## Search for the pressure that gives HfTiPb2O6 (P4/mmm) a target volume per atom

At which pressure does HfTiPb2O6 (P4/mmm) have a volume per atom of 13.00 Å³? A deviation of up to 0.06 Å³ is accepted. The search uses PBEsol calculations run in VASP. Calculations can be performed at 0, 5, 10, 15 and 20 GPa and at no other setting.

At 20 GPa, the first run gives 11.89 Å³. The last result was too low. It follows from physics that pressure lowers the volume per atom. The search accordingly proceeds to 15 GPa. The run gives 12.12 Å³. By a straight line through the last two points, the target lies near -4.1 GPa. 0 GPa is the nearest setting available. It yields 13.00 Å³. The tolerance is met. The search concludes with three runs in total.

Every run described above appears in the next table. The order matches the order of the calculations.

```
pressure (GPa)	volume per atom (Å³)
20	11.89
15	12.12
0	13.00
```